Using mBJ in VASP, the effective hole mass is calculated for candidates from 9 crystals that contain cadmium in turn until one lies within 0.020 mₑ of 0.268 mₑ. Geometries come from a prior relaxation with PBE. Earlier calculations provide the band gap of all candidates. They are collected in the table below.

\begin{tabular}{lrr}
\hline
candidate & structure & band gap (eV) \\
\hline
Cd5HgSe3S3 & Pm & 1.654 \\
Mg3Zn4CdS8 & Pm & 3.728 \\
Mg3Zn2Cd3Se3S5 & Cm & 2.896 \\
Mg3Zn4CdSe8 & Pm & 2.818 \\
Mg3Zn4CdTe8 & Pm & 2.311 \\
Mg3Zn4CdO8 & Pm & 2.980 \\
CdHg4Se4S & Imm2 & 0.362 \\
ZnCd2Te3 & Cm & 1.718 \\
ZnCd2HgTe2Se2 & Pm & 1.067 \\
\hline
\end{tabular}

For crystals that contain cadmium, earlier results link a larger band gap with a larger effective hole mass in most cases. Candidates are picked on that basis. Starting with Mg3Zn4CdS8, the result is 0.848 mₑ. Since the value is above the target, a crystal with a smaller band gap is chosen next. This is Mg3Zn4CdTe8 (2.311 eV), which gives 0.467 mₑ. Fitting a straight line to the last two points gives a target band gap near 1.571 eV. Cd5HgSe3S3, with 1.654 eV, is the nearest candidate left and gives 0.411 mₑ. Above target. Next is ZnCd2HgTe2Se2, chosen for its smaller band gap (1.067 eV), with the result 0.264 mₑ. This crystal is the one that was looked for, and the search ends here.